Among 9 crystals of space group I-4m2, a crystal with an effective hole mass of 0.68 mₑ, within 0.03 mₑ, was sought. Candidates were calculated one after another with PBE in Quantum ESPRESSO. The following table gives the minimum direct gap of the candidates, as found in earlier calculations.

| candidate | minimum direct gap (eV) |
|---|---|
| B3AsN2 | 1.009 |
| AlGa2As3 | 0.633 |
| NbBiO4 | 1.982 |
| Cd5Te3Se2 | 0.400 |
| Zn5Se3S2 | 1.408 |
| ScTaO4 | 3.096 |
| Cd5TeSe4 | 0.361 |
| Mg5TeSe2S2 | 2.033 |
| YSc2AlN4 | 0.466 |

For crystals of space group I-4m2, earlier results showed that the effective hole mass was mostly larger where the minimum direct gap was larger. The search made use of this. Calculation began with Cd5TeSe4, whose effective hole mass came out at 0.13 mₑ. This was too low, so a crystal with a larger minimum direct gap came next: Zn5Se3S2, with 1.408 eV. It gave 0.27 mₑ. Since the value was below the target, the search moved to a larger minimum direct gap with Mg5TeSe2S2, at 2.033 eV, which gave 0.68 mₑ. This was the crystal that had been looked for, and the search ended.